**Finding a crystal with a set effective hole mass among crystals that contain zinc**

Among 16 crystals that contain zinc, which reaches an effective hole mass of 0.850 mₑ to within 0.040 mₑ? GPAW calculations with LDA, one candidate at a time, will tell. Previous calculations provide the band gap for each candidate, shown in the table.

```
candidate      structure  band gap (eV)
Cs2Zn2Sb2SeS5         Cm          0.774
MgSc4ZnO8          F-43m          3.627
MgZn2Te3            Imm2          1.581
ZnAlBS4              I-4          2.807
ZnCd2Se3           I-4m2          0.582
MgZnCdTe3           P3m1          0.982
ZnAl2Te4             I-4          1.461
MgSc2ZnAl2O8        Imm2          3.968
Zn2Cd2SeS3          Pmm2          1.008
SrCaZnWO6             Pc          2.991
MgZnTe2             P3m1          1.291
CaZn2P2            P-3m1          0.640
Na4MgZn3As4        I-42m          0.524
ZnS             wurtzite          2.221
CdZnS2             P-4m2          1.360
ZnCdHgS3            Imm2          0.566
```

In earlier results for crystals that contain zinc, band gaps and effective hole masses mostly rise together: a larger band gap, a larger effective hole mass. The selection follows this trend.

1. MgSc4ZnO8 comes first and gives 1.073 mₑ.
2. The result is above the target. We move to a smaller band gap and take SrCaZnWO6 (2.991 eV), which gives 0.863 mₑ.

It meets the target 0.850 mₑ, and the search ends with this crystal.